### Worked example: searching crystals with the zinc-blende structure that contain sulfur for a target mean nearest-neighbour distance

Here is a search problem. Which of these 10 crystals with the zinc-blende structure that contain sulfur has a mean nearest-neighbour distance of 2.7030 Å to within 0.0300 Å? We answer it with UPET 0.3.1 at the PET-OMAD-S level, one candidate after another. The candidates and their known mean atomic mass are as follows.

```
candidate	mean atomic mass (u)
CdS	72
CuS	48
BeS	21
PbS	120
HgS	116
InS	73
BaS	85
NiS	45
LuS	104
ZnS	49
```

For crystals with the zinc-blende structure that contain sulfur, earlier results show the mean atomic mass and the mean nearest-neighbour distance mostly rising together, so a higher mean atomic mass suggests a larger mean nearest-neighbour distance. That guides our choice.

The first candidate is BaS. Its mean nearest-neighbour distance comes out as 3.0173 Å. That's above the target. Next is CuS, whose mean atomic mass is lower at 48 u, and it gives 2.2198 Å. Using a linear estimate through the last two points, we aim for a mean atomic mass of about 70 u. That leads us to CdS, with 72 u, and the result is 2.5236 Å. Being below the target, the result points to a higher mean atomic mass. For InS (mean atomic mass 73 u), the calculation gave 2.7008 Å. This crystal meets the target, and we have found it after four runs.